Screening crystals that contain indium for a target shear modulus

We search 15 crystals that contain indium for one with a shear modulus of 7 GPa (to within 1 GPa), calculating candidates one by one with MACE-MPA-0 in MACE 0.3.16.

The table below lists the formation energy for every candidate, taken from earlier calculations.

```
candidate        structure  formation energy (eV/atom)
La3In           Cu3Au type                       -0.31
InNi2As             Pmn2_1                       -0.22
AlGa2In3Cu6O12       P-31m                       -1.43
In3Pd8Bi             P-6m2                       -0.43
GaIn10Sn                C2                        0.02
AlGaIn3Sb5              Cm                       -0.13
ScIn3Cu4O8            P2/m                       -1.57
AlIn3Sb2P2            Cmm2                       -0.19
AlGaInAsP2              Cm                       -0.38
InAgGe2O6              R-3                       -1.44
Ga3In5Pd4            P-43m                       -0.39
Al3InCd2O8              Cm                       -2.23
Al2In6Sb5As3            C2                       -0.18
In4Au                 Ccce                       -0.12
AlIn4SbP4               Cm                       -0.25
```

For crystals that contain indium, earlier results suggest that the shear modulus is mostly lower where the formation energy is higher, and the search follows this trend.

1. Starting with AlIn3Sb2P2, we obtain a shear modulus of 22 GPa.
2. The result is above the target. Next is In4Au, with a higher formation energy of -0.12 eV/atom, giving 7 GPa.

This crystal fits the search, and no further candidates need to be checked.